Tuning the in-plane stress of MgZnO2 (Pm) by biaxial strain in the (010) plane

Target: an in-plane stress of -1.67 GPa for MgZnO2 (Pm), within 0.30 GPa. Setting varied: biaxial strain in the (010) plane. Method: PBE in VASP 6.6.1. The data set covers -2, -1, +1 and +2 % and no other settings.

At +2 %, the first run gives 3.69 GPa.

The value so far is too high. Since more stretching needs more tensile stress, the next run uses +1 %. It gives 1.80 GPa.

Drawing a straight line through the last two results puts the target near -0.8 %. The closest setting we can use is -1 %. The result is -1.69 GPa.

That is within the tolerance. In total the search took three runs.